### Dependence of the band gap of Ba2HfPbO6 (P4/mmm) on biaxial strain in the (001) plane

The aim is the biaxial strain in the (001) plane that brings the band gap of Ba2HfPbO6 (P4/mmm) to 0.372 eV within 0.004 eV. The calculations use PBEsol in SIESTA 5.4.2. Calculations are available only at -0.75, 0, +0.75 and +1.5 %.

The calculation at 0 %, the starting point, gives 0.340 eV.

This is below the target, and a single run does not show which way to move, so a second run is made at +0.75 %. It gives 0.310 eV.

The linear estimate from the last two runs places the target near -0.80 %. We run at -0.75 %, the closest available setting, and obtain 0.370 eV.

This value falls within the tolerance, and no further runs are needed.